### Target longitudinal speed of sound: a search through crystals of space group P4/mmm

Target: a longitudinal speed of sound of 4.685 km/s, within 0.100 km/s. Candidates: 12 crystals of space group P4/mmm. Each is calculated in turn with MACE-MPA-0 in MACE 0.3.16. The mean nearest-neighbour distance of each candidate is known from earlier calculations. The values are listed below.

| candidate | mean nearest-neighbour distance (Å) |
|---|---|
| NaPb | 3.416 |
| TiRuPb2O6 | 2.144 |
| VNiPt | 2.418 |
| La2Ga8Co | 2.844 |
| Fe2Mo2N | 2.094 |
| Rb2KAuO | 2.929 |
| ZnCdCu2O4 | 2.213 |
| Ba3ZrPb2O9 | 2.324 |
| SrCaRu2O6 | 2.133 |
| Sr2TaRuO6 | 2.137 |
| MnCoPd6 | 2.750 |
| MnFeNi5Pd | 2.512 |

Earlier results cover crystals of space group P4/mmm. Within this group, the longitudinal speed of sound is mostly lower when the mean nearest-neighbour distance is larger. This trend guides the next choice.

Run 1: La2Ga8Co. Result: 4.330 km/s.

The result falls short. The search moves to a smaller mean nearest-neighbour distance. The candidate is MnFeNi5Pd, at 2.512 Å. The result is 5.876 km/s.

Linear estimate: mean nearest-neighbour distance of about 2.768 Å. Nearest remaining candidate: MnCoPd6, at 2.750 Å. Result: 4.711 km/s.

The condition is fulfilled by this crystal. No further candidates are examined.